The question addressed here is which of 10 crystals with the rock-salt structure has a volume per atom of 9.15 Å³, within 0.50 Å³. The volume per atom is calculated with revPBE+D3(BJ) in Quantum ESPRESSO, one candidate at a time. The table below lists the candidates together with their mean atomic masses, which are already known.

| candidate | mean atomic mass (u) |
|---|---|
| InSe | 96.9 |
| InN | 64.4 |
| InS | 73.4 |
| BaO | 76.7 |
| AgBr | 93.9 |
| InSb | 118.3 |
| CaS | 36.1 |
| CaO | 28.0 |
| NaBr | 51.4 |
| MgO | 20.2 |

Among crystals with the rock-salt structure, a higher mean atomic mass has mostly gone with a larger volume per atom in earlier results, and the search makes use of this. For InSe, the first candidate, the calculated volume per atom is 24.48 Å³. With the value too high, CaO is chosen next for its lower mean atomic mass of 28.0 u. Its result is 13.65 Å³. The result lies above the target. Moving to a lower mean atomic mass, the next candidate is MgO, at 20.2 u, and it gives 9.23 Å³. The search is complete, since this crystal meets the target, 9.15 Å³.